We search among 12 crystals that contain carbon for one whose mean nearest-neighbour distance equals 1.9190 Å to within 0.0300 Å. Each candidate is calculated in turn, using SevenNet-l3i5 in SevenNet 0.13.0.

For each candidate, the mean atomic mass is known in advance, as shown in the following table.

```
candidate    structure  mean atomic mass (u)
Si2Sn3C          I-4m2                 70.72
SnH5CI3N2         Amm2                 45.37
Zr4Ta3VC4N4       P3m1                 66.42
VGaC2             P3m1                 36.17
Y6AlGaC2          R-3m                 65.42
TiTa2V2C5       I4/mmm                 57.17
ZnCo3C           Pm-3m                 50.84
Ti3NbAl2C2       P-3m1                 39.31
TiTaNbC3         P-3m1                 59.63
SiCO4             P321                 17.35
RuWCN             Pmm2                 77.73
CrMoCN            P3m1                 43.49
```

Among crystals that contain carbon, a higher mean atomic mass has mostly gone together with a larger mean nearest-neighbour distance in earlier results, and the search uses this to decide which candidate to try.

1. For the first candidate, TiTaNbC3, the mean nearest-neighbour distance is found to be 2.2132 Å.
2. Since the value lies above the target, we turn to a crystal with a lower mean atomic mass, namely CrMoCN with 43.49 u, and obtain 2.0590 Å.
3. Because the last value is too high, the next candidate should have a lower mean atomic mass. VGaC2, at 36.17 u, is chosen and yields 1.9565 Å.
4. Being above the target, the result points toward a lower mean atomic mass, so we calculate SiCO4 (17.35 u) and find 1.4824 Å.

The results gathered so far, read alongside the rule that steered the search, point to a mean atomic mass somewhere between 17.35 u and 36.17 u for the crystal we are looking for. None of the remaining candidates lies in that range, so the search stops here. Of all the crystals computed, VGaC2 came nearest, at 1.9565 Å.